Minimum direct gap across crystals that contain germanium

We look for a crystal among 10 crystals that contain germanium with a minimum direct gap of 2.201 eV. A deviation of up to 0.100 eV is accepted. Each candidate is calculated separately with CP2K at the PBE+D3 level.

The mean nearest-neighbour distance of every candidate is already known from earlier calculations. Here they are.

| candidate | mean nearest-neighbour distance (Å) |
|---|---|
| Si2GeSnO8 (P3) | 1.6626 |
| GeO2 (P4_2/nmc) | 1.7973 |
| GeSn3S8 (P2/m) | 2.5328 |
| MgGeN2 (Pna2_1) | 1.9298 |
| In2CdGeO6 (R3) | 2.0181 |
| GeSn3Se8 (P2/m) | 2.6853 |
| BaGeF6 (R-3m) | 1.9660 |
| Ge3N4 (P6_3/m) | 1.8540 |
| GeO2 (P6_222) | 1.7523 |
| CaGaGeH (P3m1) | 2.0944 |

The choice is guided by earlier results for crystals that contain germanium. They show that a larger mean nearest-neighbour distance mostly comes with a smaller minimum direct gap.

Candidate 1 is GeSn3Se8. It gives 0.224 eV. Too low. We move to a smaller mean nearest-neighbour distance and try In2CdGeO6 (2.0181 Å). The result is 0.977 eV. Since the value is too low, we look for a smaller mean nearest-neighbour distance. GeO2 (P6_222) has 1.7523 Å. It gives 2.957 eV. A linear estimate from the last two points suggests a mean nearest-neighbour distance near 1.8538 Å. The closest remaining crystal is Ge3N4, at 1.8540 Å. The result is 1.886 eV. The last two results suggest, by a straight line, a mean nearest-neighbour distance of about 1.8241 Å. Among those left, GeO2 (P4_2/nmc) is nearest with 1.7973 Å. It yields 2.247 eV. The result is close enough to the target. So this crystal is the one we wanted.